# Which of the crystals that contain aluminium has the wanted minimum direct gap

Which of 10 crystals that contain aluminium has a minimum direct gap of 2.802 eV, within 0.090 eV? The minimum direct gap is calculated for one candidate at a time, with revPBE+D3 in SIESTA.

Each candidate has a known mean nearest-neighbour distance. These values come from earlier calculations and are listed below.

| candidate | mean nearest-neighbour distance (Å) |
|---|---|
| AlB3N4 (Imm2) | 1.5072 |
| Al2InAs3 (P3m1) | 2.4984 |
| AlGaO3 (R3c) | 1.8931 |
| GaAlN2 (R-3m) | 2.0592 |
| AlInO3 (Cm) | 1.9149 |
| Al5BiP4 (I-4) | 2.4089 |
| AlP (zinc blende) | 2.3683 |
| Al5SbP4 (I-4) | 2.4015 |
| AlSb (zinc blende) | 2.6817 |
| Al4GeO8 (C2/m) | 1.8136 |

We can use a trend here. Earlier results for crystals that contain aluminium show that the minimum direct gap is mostly smaller where the mean nearest-neighbour distance is larger. This points to the next candidate.

The search begins with AlInO3. It gives 1.944 eV. That is too low. So a crystal with a smaller mean nearest-neighbour distance comes next: AlB3N4, whose mean nearest-neighbour distance is 1.5072 Å. It gives 2.782 eV. This is within the tolerance. It is the crystal we were looking for.